Worked example: tuning the effective hole mass of Si2SnO6 (C2) through the strain along [001] under uniaxial stress

Using CP2K and rev-vdW-DF2, we search for the strain along [001] under uniaxial stress at which Si2SnO6 (C2) reaches an effective hole mass of 3.04 mₑ within 0.02 mₑ. Calculations are available only at the following settings: -2, -1, 0, +1 and +2 %.

A first calculation at 0 % returns 2.78 mₑ.

Because the result is too low and one run gives no direction, we add a run at -2 %, which yields 2.61 mₑ.

A straight line through the last two runs reaches the target at about +3.1 %. The nearest available setting is +2 %, which gives 3.03 mₑ.

So +2 % is the answer, giving 3.03 mₑ.